Finding the share of Se replaced by S that gives Sn3PbSe4 (Pm-3m) a chosen volume per atom

Our target is a volume per atom of 25.1 Å³ for Sn3PbSe4 (Pm-3m), with a tolerance of 0.1 Å³. The setting we vary is the share of Se replaced by S, and each run uses r2SCAN in VASP 6.6.1. Calculations are available only at the following settings: 0, 25, 50, 75 and 100 %.

The search begins with a run at 75 %, which gives 25.8 Å³. The result lies above the target. A second run at 25 % is needed to find the direction, and it gives 27.1 Å³. The result moved away from the target. A run on the other side, at 100 %, gives 25.1 Å³. That is close enough to 25.1 Å³ to fall within the tolerance, and the search stops after three runs.